Calculations with PBE in ABINIT are performed on one candidate at a time to find which of 11 crystals that contain gold has a density of states near the Fermi level of 0.46 states/eV per atom, within 0.04 states/eV per atom. The calculations were carried out on structures that had already been relaxed with PBEsol.

The table below lists the known mean atomic mass of each candidate.

| candidate | structure | mean atomic mass (u) |
|---|---|---|
| AuSbSe2 | R3m | 119.2 |
| Ta3Au | Pm-3n | 185.0 |
| Ga2FeAu | P4/mmm | 98.1 |
| CaHfAu2Sn4 | P4/mmm | 135.9 |
| Li2AuP | P6_3/mmc | 60.5 |
| Au3Se2 | P4mm | 149.8 |
| AuSbTe2 | R3m | 143.5 |
| AuPt7 | Fm-3m | 195.3 |
| AuHgH3 | cubic perovskite | 80.1 |
| Hf2Au | I4/mmm | 184.7 |
| AuPd | R-3m | 151.7 |

Earlier results for crystals that contain gold show that those with a higher mean atomic mass mostly have a higher density of states near the Fermi level. This trend was used to guide the choice of candidates.

Calculation of Ta3Au as the first candidate yields 1.40 states/eV per atom. The result lies above the target. Accordingly, Ga2FeAu, whose mean atomic mass of 98.1 u is lower, is calculated next and gives 0.47 states/eV per atom. This crystal meets the target within the tolerance and is thus the one being looked for.